Calculations with r2SCAN+D3(BJ)-ATM in the unnamed code are used to find the share of Sn replaced by Pd at which the lattice parameter c of SnO2 (rutile) matches 3.1956 Å, with a tolerance of 0.0010 Å. Runs were possible at 0, 6.25, 12.5 and 25 % only, and the discussion below is confined to these settings.

The search begins at 0 %, where the result is 3.1975 Å. An extreme setting was chosen for the first run, and the result exceeds the target. Consequently the search is confined to one side of the range. The next run, at 6.25 %, returns 3.1926 Å. The results for the adjacent settings 0 % and 6.25 % bracket the target of 3.1956 Å, and no setting lies between them. Since neither result is within the tolerance, the search concludes without success. The best available setting is 0 %, which gives 3.1975 Å, while linear interpolation places the target at about 2.4 %.